Which of 17 crystals that contain palladium has a mean nearest-neighbour distance of 2.3124 Å, within 0.0200 Å? The mean nearest-neighbour distance is calculated for one candidate at a time. The calculations use PBEsol in VASP. Each candidate comes with a known mean atomic mass. The values are listed here.

```
candidate     structure  mean atomic mass (u)
Ca2AuPd3Si4        C222                    71
CoNiPd2Si4           Pm                    55
Na2AgPdF6         Fm-3m                    37
YbPdPt4            Cmmm                   177
CoPdSiGe             Pm                    67
Li2CdPd         Heusler                    58
MgPd3        Cu3Au type                    86
InCuAgPd          F-43m                    98
Fe2Co3Ni3Pd        P31m                    63
PdPt3Si2           Amm2                   125
Ag3Pd            I4/mmm                   108
Zn3Pd3As2          Pmm2                    83
Au2PdPt            P2/m                   174
Fe2NiPdB2            Cm                    50
Ni3Pd3Sn2          Pmm2                    92
PdPt7Si7Ge           P1                   109
Pd3Sb4             C2/m                   115
```

Among crystals that contain palladium, a higher mean atomic mass mostly goes with a larger mean nearest-neighbour distance. Earlier results show this. We use it to pick the next candidate. The first calculation is for Ni3Pd3Sn2. It gives a mean nearest-neighbour distance of 2.6275 Å. This lies above the target. A lower mean atomic mass should help. Na2AgPdF6 is taken next, with a mean atomic mass of 37 u. The result is 2.2503 Å. A linear estimate points to a mean atomic mass of roughly 46 u. Of the remaining crystals, Fe2NiPdB2 is closest, with 50 u. The calculation gives 2.1093 Å. Fe2NiPdB2 shows the limits of the guide. Its result is further from the target. The mean atomic mass does not explain everything. The search goes on. Since the result is below target, Zn3Pd3As2 is chosen for its higher mean atomic mass of 83 u. It gives 2.6131 Å. Draw a straight line through the last two results. It reaches the target near a mean atomic mass of 63 u. The closest remaining candidate is Fe2Co3Ni3Pd, with 63 u. Its result is 2.4453 Å. A linear estimate from the last two results gives a mean atomic mass of about 47 u. CoNiPd2Si4 is nearest among those left. Its mean atomic mass is 55 u, and it gives 2.3181 Å. That is close enough to 2.3124 Å. So this crystal is the answer. It took six runs.